**Search over biaxial strain in the (001) plane for a target strain normal to the plane in TaWCN (Pmm2)**

The aim is to find the biaxial strain in the (001) plane at which the strain normal to the plane of TaWCN (Pmm2) reaches 1.2 %, within 0.1 %. This is determined by calculations with PBEsol in VASP. No settings other than -2, -1, +1 and +2 % are accessible in the calculations.

Starting at +2 % gave -1.1 %. Because a crystal that is stretched in a plane usually gets thinner across it, a result that is too low indicates on which side the next setting lies. +1 % was therefore run, giving -0.6 %.

A straight line through the last two runs reaches the target at about -2.6 %. The nearest available setting, -2 %, gave 1.2 %. The required value of 1.2 % is reproduced within the tolerance. No further settings were tried.